**Ge2SiN4 (Cc): adjusting shear strain between [100] and [010] to reach a set minimum direct gap**

To find the shear strain between [100] and [010] at which the minimum direct gap of Ge2SiN4 (Cc) comes to 2.450 eV within 0.006 eV, we ran PBE calculations in GPAW. Only the settings 0, +1.2, +2.4 and +3.6 % were available for the runs.

We started at 0 %, which gave 2.465 eV. After the first run at the end of the range gave too high a value, the only settings left were on one side of it. We ran +2.4 % next. The result was 2.404 eV. The target was bracketed by 0 % and +2.4 %. We ran +1.2 % next, between the two, and obtained 2.450 eV. This was within the tolerance, so the search ended after three runs.